Question: at which biaxial strain in the (0001) plane does the minimum direct gap of WMoSe2S2 (P-6m2) reach 0.90 eV, within 0.03 eV? Calculations with PBEsol in FLEUR are used to find out. Before these calculations, all structures had been relaxed using PBE+D3(BJ). Runs can be done only at -3, -1.5, 0 and +1.5 %.

The first setting tried is 0 %, which gives 0.70 eV. With the value below target, the next run goes to -1.5 % to see the trend. It gives 0.91 eV. Target reached, and the search ends after two runs.